# Search over pressure for a chosen lattice parameter a of LiVSe2 (R-3m)

I looked for the pressure that gives LiVSe2 (R-3m) a lattice parameter a of 3.610 Å, allowing 0.005 Å either way. The calculations use PET-OMat-S in UPET. The available runs cover 0, 2, 4 and 6 GPa and nothing in between.

The run at 0 GPa comes out at 3.682 Å. At this point the value was too high, and it is known that pressure usually shortens the lattice parameters. Following that, I tried 2 GPa, which gave 3.645 Å.

A straight line through the last two runs reaches the target at about 3.9 GPa. The nearest setting available is 4 GPa, which gives 3.613 Å. That is within the tolerance, so I ended the search here after three runs.